**Search over biaxial strain in the (0001) plane for a given band gap of GaInTeSe (R3m)**

For GaInTeSe (R3m), we look for the biaxial strain in the (0001) plane at which the band gap equals 0.897 eV within a tolerance of 0.040 eV. The answer is found by running r2SCAN+rVV10 calculations in VASP at several settings. The crystal structures used here had already been relaxed with PBE+D3(BJ) before these calculations were run. Calculations in this data set can be run only at -2.4, -1.2, 0, +1.2 and +2.4 %, and no intermediate settings are available.

A first calculation at 0 % returns 0.733 eV. This is too low, and a single run does not show which way to move, so a second run is made at +2.4 %, which gives 0.299 eV. Drawing a straight line through the two most recent results puts the target at about −0.9 %. The closest setting that can be used is −1.2 %, which gives 0.920 eV. This meets the target of 0.897 eV within the tolerance, and the search stopped after three runs in total.

The table below lists every run described above in the order in which it was carried out.

| strain (%) | band gap (eV) |
|---|---|
| 0 | 0.733 |
| 2.4 | 0.299 |
| −1.2 | 0.920 |